Finding the biaxial strain in the (010) plane at which AlGa4InN6 (Cm) reaches a wanted mean nearest-neighbour distance

Problem: at which biaxial strain in the (010) plane does the mean nearest-neighbour distance of AlGa4InN6 (Cm) reach 1.9501 Å, within 0.0020 Å? I answer this with PET-OMat-S calculations in UPET 0.3.1. For the calculations, I am limited to -2, -1, 0, +1 and +2 %.

The first run, at +1 %, gives 1.9700 Å. The result is too high. I know that stretching a crystal usually moves its atoms apart, so the next setting is 0 %. It gives 1.9598 Å.

From the last two points, a straight line gives roughly -1.0 %. The closest setting I can use is -1 %, and it gives 1.9503 Å. This is within the tolerance, so the search ends here after three runs.

The table below lists every run I made, in the order I made them.

```
strain (%)  mean nearest-neighbour distance (Å)
1                                        1.9700
0                                        1.9598
-1                                       1.9503
```